This page records a search for the pressure that gives Ca (fcc) a mean nearest-neighbour distance of 3.828 Å, within 0.010 Å. All runs were made with MEAM in LAMMPS. No settings other than 0, 1, 2 and 4 GPa are accessible for the runs.

A starting run at 0 GPa yields 3.946 Å. It is known that pressure usually brings the atoms closer together. With the current value too high, the search was therefore moved to 2 GPa, which gave 3.831 Å. The target of 3.828 Å is reached within the tolerance. No further settings were tried.